The goal is a band gap of 1.98 eV, within 0.10 eV, found among 14 crystals that contain magnesium. The band gap of each candidate is calculated in turn with PBEsol in the unnamed code. From earlier calculations, we already know the volume per atom of every candidate. The table lists them.

```
candidate    structure  volume per atom (Å³)
MgSiSb2          I-42d                29.858
MgZnC2N4          P2/m                10.662
MgAgN         P6_3/mmc                13.910
SrMgO4          P2_1/c                11.872
MgTi2         P6_3/mmc                17.823
MgZr2BrN3       P4/mmm                14.122
Ba2MgS3          P-3m1                26.417
Mg4TeSe2S         P3m1                26.825
MgZn2Hg2Te5      I-4m2                31.555
Mg2TiO4         spinel                10.506
Mg2SiGeN4          I-4                11.175
MgZnO2          Pmn2_1                12.348
Mg6TeSeS4         P3m1                24.715
MgCdSn2P4          I-4                24.925
```

Earlier results for crystals that contain magnesium show that those with a larger volume per atom mostly have a smaller band gap. We use this to choose the next candidate.

We start with Mg4TeSe2S and get 1.54 eV. That is below the target. A crystal with a smaller volume per atom should help, so MgCdSn2P4 (24.925 Å³) is next, giving 0.85 eV. MgCdSn2P4 went the wrong way, which shows that the volume per atom alone does not settle it. Since the result is too low, we turn to MgTi2, which has a smaller volume per atom (17.823 Å³). It gives 0.00 eV. Against the rule of thumb, MgTi2 ends up further from the target. The volume per atom is not the only thing that matters here. Since the result is too low, we turn to MgZnC2N4, which has a smaller volume per atom (10.662 Å³). It gives 1.92 eV. This is the crystal we were looking for, so the search stops here.